### How the biaxial strain in the (110) plane controls the density of Cu2Ir (I4/mmm)

The question here is at which biaxial strain in the (110) plane the density of Cu2Ir (I4/mmm) reaches 14.47 g/cm³, within 0.01 g/cm³, and we answer it with AM05 calculations in VASP. Now, runs can be done at -1.5, -1, -0.5 and 0 %, but not at any other setting.

We start at 0 %, which gives 14.28 g/cm³. What we have so far is too low. Physics helps here: stretching a crystal usually lowers its density. Following that, the next setting is −1 %, and it gives 14.40 g/cm³.

A straight line through the last two runs reaches the target at about −1.58 %. The nearest setting we can use is −1.5 %, and it gives 14.47 g/cm³. That result is within the tolerance, and the search ends.